Among 12 crystals of space group Amm2 that contain oxygen, one with a density of 4.97 g/cm³ (tolerance 0.20 g/cm³) is sought. Each candidate is calculated separately, LDA in VASP.

Known mean atomic mass of each candidate:

| candidate | mean atomic mass (u) |
|---|---|
| Ba2HfTiO6 | 59.70 |
| SnPbO3 | 74.78 |
| HfWO5 | 63.19 |
| Sr2LuNbO6 | 53.91 |
| NbInPb2O6 | 71.81 |
| VSbO5 | 36.10 |
| ZrSiO4 | 30.55 |
| CaTaNb2O6 | 50.28 |
| ZrHf2GeO8 | 54.07 |
| SnSiO3 | 38.96 |
| TiWO5 | 44.53 |
| Sr2ScNbO6 | 40.91 |

Earlier results for crystals of space group Amm2 that contain oxygen show that those with a higher mean atomic mass mostly have a higher density. This guides the choice of the next candidate. The first candidate is Sr2LuNbO6. Its density comes out as 6.51 g/cm³. To bring the value down, TiWO5 is chosen for its lower mean atomic mass (44.53 u). Result: 5.83 g/cm³. A straight line through the last two results puts the target at a mean atomic mass of about 32.67 u. Nearest remaining: ZrSiO4 (30.55 u), which gives 2.20 g/cm³. A linear estimate puts the target at a mean atomic mass of about 41.22 u. Sr2ScNbO6 comes nearest with 40.91 u and yields 5.27 g/cm³. From the last two results on a straight line, the target lies at about 39.90 u in mean atomic mass. The run on SnSiO3 (38.96 u) gives 5.09 g/cm³. The result is close enough to 4.97 g/cm³, and the search ends with this crystal.